This search concerns HfWO5 (Pm). We want the biaxial strain in the (010) plane at which its volume per atom is 13.12 Å³, within 0.04 Å³. All runs use PBEsol in Quantum ESPRESSO 7.5. You can run the calculation at -3, -2, -1 and 0 %, but at no other setting.

Run 1 is at 0 %. We get 13.60 Å³. The current value is too high. Because stretching a crystal usually gives it more volume, the next setting is -1 %. This run gives 13.34 Å³. A straight line through the last two points crosses the target near -1.8 %. The closest setting we can run is -2 %. It gives 13.09 Å³. We are close enough to 13.12 Å³ now, so we stop. In total we made three runs.